For SiGe (Cm), the aim was to find the share of Ge replaced by Sn at which the lattice parameter c came to 11.96 Å, to within 0.05 Å. This was done by calculations with PET-OMat-S, using UPET. Only the settings 0, 33.3, 66.7, 83.3 and 100 % were open to calculation.

Starting at 33.3 %, the calculation gave 11.52 Å. The value was too low. Since one run alone did not indicate the direction, a second one followed at 66.7 %, giving 11.82 Å. A straight line through the last two runs reached the target at about 82 %. The nearest available setting was 83.3 %, which gave 11.97 Å. The result was therefore close enough to the target of 11.96 Å, and no further runs were made.